Aim: find which of 13 crystals that contain silicon has an effective electron mass of 0.17 mₑ, within 0.03 mₑ. The effective electron mass is calculated with HSE06 in VASP, one candidate at a time. The crystal structures were relaxed beforehand with r2SCAN, a different method.

For each candidate, earlier calculations provide the minimum direct gap. These values are listed below.

\begin{tabular}{lrr}
\hline
candidate & structure & minimum direct gap (eV) \\
\hline
Si2GeSnO8 & Pm & 4.3 \\
ZnCuAgSiS4 & I-4 & 2.4 \\
CuSiAsS & R3m & 1.3 \\
HfSi3Ge2N8 & Cc & 4.5 \\
Si2GeSn3N8 & Cm & 2.4 \\
Li4SiGeS6 & P1 & 3.9 \\
BSi2As & I-42d & 0.7 \\
Cu2SiSe3 & Cc & 1.4 \\
ZrSi2GeO8 & Pm & 3.2 \\
TiSi2GeO8 & Pm & 3.0 \\
Si3Ge2SnN8 & Cc & 4.4 \\
HfSi2GeO8 & Pm & 3.7 \\
Ag4SiGeS6 & P1 & 2.0 \\
\hline
\end{tabular}

The choice uses a trend seen before in crystals that contain silicon. Crystals of this kind with a larger minimum direct gap mostly have a larger effective electron mass.

The search starts with Si2GeSn3N8. Result: 0.26 mₑ. The result is too high. Next is a crystal with a smaller minimum direct gap: Cu2SiSe3, with 1.4 eV. It gives 0.16 mₑ. This crystal is the one sought. The search ends.